## Identifying a crystal with a prescribed longitudinal speed of sound among crystals that contain selenium

The aim is to identify which of 14 crystals that contain selenium has a longitudinal speed of sound of 3.587 km/s, to within 0.100 km/s. The longitudinal speed of sound is calculated with PET-MAD-S 1.6 in UPET, one candidate at a time.

Values of the volume per atom, obtained in earlier calculations, are available for all candidates and are given below.

```
candidate           volume per atom (Å³)
BaYSe2F (P4/mmm)                   27.36
CdSnTeSe (P4/mmm)                  27.66
Mg4Ga2Ag2Se7S (Pm)                 25.21
Ca2CdSe2F2 (P-4m2)                 20.05
Nb2SeS (P-6m2)                     16.59
Cd6TeSeS4 (P3m1)                   27.37
Zn3HgTe2Se2 (P3m1)                 27.23
Cd2SeS (R-3m)                      21.52
ZnCdSeS (P3m1)                     24.05
La2SeNF (C2/m)                     22.18
Mg6SeS5 (P31m)                     23.29
In6Se7 (P2_1/m)                    26.26
ZnCd3Te3Se (R3m)                   31.85
CdHg2SnSe4 (Pmmm)                  24.34
```

As earlier results for crystals that contain selenium show, those with a larger volume per atom mostly have a lower longitudinal speed of sound, and this relationship informs the order in which candidates are examined.

The calculation for Mg6SeS5, taken first, gives 5.970 km/s. Since the result exceeds the target, the next candidate is chosen with a larger volume per atom. This is ZnCd3Te3Se, with a volume per atom of 31.85 Å³, and its calculation yields 3.265 km/s. To raise the result, a candidate with a smaller volume per atom is selected, namely CdSnTeSe (27.66 Å³). It yields 3.587 km/s. As this value is within the tolerance of the target, the search is concluded, and this crystal is the one sought.